Which of 13 crystals that contain aluminium has a band gap of 3.86 eV, to within 0.20 eV? The band gap is calculated with HSE06 in VASP, one candidate at a time. Before these calculations were made, each structure was relaxed using PBEsol. We start from the following table, which gives the known mean atomic mass of each candidate.

| candidate | mean atomic mass (u) |
|---|---|
| KAlO2 (Fd-3m) | 24.5 |
| Al3As2P (I-4m2) | 43.6 |
| AlGa2In2Sb5 (R3m) | 100.5 |
| Al4AsP3 (R3m) | 34.5 |
| Al3GaSb4 (Amm2) | 79.7 |
| AlInO2 (P6_3/mmc) | 43.4 |
| AlGa3Sb4 (Cm) | 90.4 |
| ScAl2N3 (Cm) | 23.5 |
| AlIn2P3 (I-4m2) | 58.3 |
| AlSb (rock salt) | 74.4 |
| Al3InAs4 (Cm) | 61.9 |
| Al3InSb4 (P-43m) | 85.4 |
| ScAlGa2N4 (P-42m) | 33.4 |

Earlier results for crystals that contain aluminium show that those with a higher mean atomic mass mostly have a smaller band gap. We use this to guide the choice.

The search opens with Al3InSb4, which gives 1.63 eV. The result is below the target. The next candidate should have a lower mean atomic mass, and AlInO2, at 43.4 u, gives 0.00 eV. The result for AlInO2 moved away from the target, against the rule of thumb, so the mean atomic mass is not all that counts. The search goes on. To bring the value up, we move to ScAl2N3, whose mean atomic mass of 23.5 u is lower. Its result is 4.86 eV. A linear estimate from the last two results points to a mean atomic mass of roughly 27.6 u. Among those not yet tried, KAlO2 lies nearest with 24.5 u, and we obtain 4.54 eV. The result is above the target. The next candidate should have a higher mean atomic mass, and Al4AsP3, at 34.5 u, gives 2.00 eV. A straight line through the last two results puts the target at a mean atomic mass of about 27.2 u. Of the candidates left, ScAlGa2N4 (33.4 u) comes nearest, and it gives 3.87 eV. This is the crystal we were looking for, so the search ends here.